Goal for MgSe (zinc blende): find the thickness of a film with (110) faces that gives a minimum direct gap of 3.662 eV, to within 0.010 eV. Runs are done in GPAW at the HSE06@PBE level. Structures used here were first relaxed at the r2SCAN level. We can set up runs at 4.2, 8.4, 12.6 and 16.8 Å and at no other setting.

Beginning with 12.6 Å, the value comes out at 3.691 eV. Too high so far, and one run does not show which way to go. A second run at 8.4 Å gives 3.757 eV. The result moved the wrong way. At 16.8 Å, on the other side, it is 3.659 eV. Close enough to 3.662 eV. Stopped after three runs.